This entry searches for the strain along [010] under uniaxial stress at which W5Si9Ge (Imm2) has a density of 10.256 g/cm³, within 0.010 g/cm³. All runs use PET-OMAD-S in UPET. Runs are available only at -3.6, -2.4, -1.2 and 0 %.

At 0 %, the first run gives 10.184 g/cm³.

The value so far is too low. Since stretching a crystal usually lowers its density, the next setting is -1.2 %. It gives 10.255 g/cm³.

That is close enough to 10.256 g/cm³. Search done after two runs.